Calculations with PET-OMAD-S in UPET 0.3.1, done for one candidate at a time, are used to find which of 12 crystals with the half-Heusler structure has a Debye temperature of 425 K, within 6 K. Known values of mean nearest-neighbour distance, from earlier calculations, are collected in the table below for all candidates.

| candidate | mean nearest-neighbour distance (Å) |
|---|---|
| ZrPdSn | 2.73 |
| TaFeSb | 2.55 |
| ScAuSn | 2.78 |
| LiMgAs | 2.66 |
| ZrPdSi | 2.61 |
| LiGaGe | 2.57 |
| LiCdP | 2.61 |
| ScAuSi | 2.65 |
| ScAuGe | 2.68 |
| ScPtSb | 2.73 |
| HfNiSn | 2.62 |
| ZrCoAs | 2.50 |

Guiding the choice is a trend seen in earlier results for crystals with the half-Heusler structure: a larger mean nearest-neighbour distance mostly goes with a lower Debye temperature.

The first candidate is HfNiSn, with a Debye temperature of 321 K.

For ZrCoAs, chosen for its smaller mean nearest-neighbour distance of 2.50 Å after a result that was too low, the calculation gives 422 K.

The target of 425 K is met within the tolerance by this crystal, and no further candidates are needed.